Among 12 elemental crystals, I wanted one with an elastic constant C44 of 72 GPa, to within 5 GPa. The elastic constant C44 was calculated with vdW-DF-cx in VASP for one candidate at a time. The mean nearest-neighbour distance of each candidate is already known from earlier calculations, and I list it in the table below.

| candidate | mean nearest-neighbour distance (Å) |
|---|---|
| Ta (bcc) | 2.847 |
| Pd (fcc) | 2.745 |
| Al (fcc) | 2.849 |
| Ni (fcc) | 2.454 |
| Sn (diamond) | 2.840 |
| Cu (fcc) | 2.533 |
| Ge (diamond) | 2.484 |
| Co (fcc) | 2.452 |
| Pt (fcc) | 2.779 |
| Rh (fcc) | 2.676 |
| In (fcc) | 3.324 |
| Se (P3_121) | 2.462 |

In earlier results for elemental crystals, the elastic constant C44 is mostly lower when the mean nearest-neighbour distance is larger. This trend guides the choice. The first candidate is Co, and its elastic constant C44 comes out as 160 GPa. That is too high, so next is a crystal with a larger mean nearest-neighbour distance: Sn, with 2.840 Å. It gives 27 GPa. Drawing a straight line through the last two results points to a mean nearest-neighbour distance near 2.709 Å. I ran Rh, with 2.676 Å, and got 208 GPa. A straight line through the last two results puts the target at a mean nearest-neighbour distance of about 2.799 Å. The nearest candidate left is Pt (2.779 Å), and it gives 75 GPa. This crystal fits the target within the tolerance, and I stopped the search after four runs.